Which of 13 films with (111) faces has an electron affinity of 0.9 eV, within 0.1 eV? The electron affinity is calculated for one candidate at a time, with PBEsol in VASP 6.6.1.

Earlier calculations give the band gap for each candidate, as shown below.

| candidate | crystal structure | film | band gap (eV) |
|---|---|---|---|
| Na4Li2S3(111) | – | 11 Å, Li at the surface | 2.70 |
| Sn(111) | diamond | 7.6 Å, H-capped | 0.28 |
| Rb2Se(111) | antifluorite | 13.8 Å | 1.79 |
| Cs2SnBr6(111) | Fm-3m | 6.2 Å | 1.78 |
| Ge(111) | diamond | 9.9 Å, H-capped | 0.43 |
| K2S(111) | antifluorite | 8.5 Å | 2.12 |
| C(111) | diamond | 6.2 Å, H-capped | 2.92 |
| Si(111) | diamond | 18.8 Å, H-capped | 0.71 |
| Cs2TeCl6(111) | Fm-3m | 6.0 Å | 2.73 |
| Mg2Ge(111) | – | 11 Å, Mg at the surface | 0.48 |
| LaB6(111) | Pm-3m | 4.8 Å | 0.18 |
| Cs2SnI6(111) | Fm-3m | 6.7 Å | 0.57 |
| Mg2Pb(111) | antifluorite | 8.0 Å | 0.21 |

The choice is guided by earlier results for films with (111) faces, which show that those with a larger band gap mostly have a smaller electron affinity.

1. The first candidate is Mg2Ge(111), and its electron affinity comes out as 2.9 eV.
2. The result exceeds the target. The next candidate therefore has a larger band gap: K2S(111) (2.12 eV), which gives 1.1 eV.
3. The value is above the target, which points to a larger band gap. Accordingly, Na4Li2S3(111) (band gap 2.70 eV) is calculated and gives 2.5 eV.
4. This departs from the rule of thumb: Na4Li2S3(111) lies further from the target. The band gap is thus not the only factor, and the search proceeds. Since the value lies above the target, C(111) follows, with its larger band gap of 2.92 eV. It yields 0.9 eV.

This crystal is therefore the one that was sought, and the search ends here.